This section searches 12 crystals that contain aluminium for a bulk modulus of 197.5 GPa, with a tolerance of 6.0 GPa. We compute the bulk modulus of one candidate after another with PBE in VASP 6.6.1.

Earlier calculations give the formation energy of each candidate, as the following table lists.

```
candidate            formation energy (eV/atom)
BaHfAl2O6 (P4/mmm)                      -2.8592
TiAl5CoW (P4/mmm)                       -0.1829
AlCoAg (P3m1)                            0.0605
Al3Ga2Sb2As3 (Cm)                       -0.2861
Al2Ga2SbAs2P (Amm2)                     -0.3283
Sc2AlInN4 (Pmmm)                        -1.0666
Al4AsP3 (R3m)                           -0.5878
Al3AsPN (P3m1)                          -0.4927
Sc5AlN6 (C2/m)                          -1.7411
Al6SbAs4P (Cm)                          -0.4367
Al6Sb2AsP3 (C2)                         -0.3938
Al2RhIr (P4/mmm)                        -1.0153
```

The choice of the next candidate follows a trend seen in earlier results for crystals that contain aluminium: a higher formation energy mostly comes with a lower bulk modulus.

A first calculation, for Al4AsP3, returns 78.6 GPa.

The value lies below the target. We therefore choose Sc5AlN6, with a lower formation energy of -1.7411 eV/atom, and obtain 202.6 GPa.

This is the crystal the search looks for, and the search ends after two runs.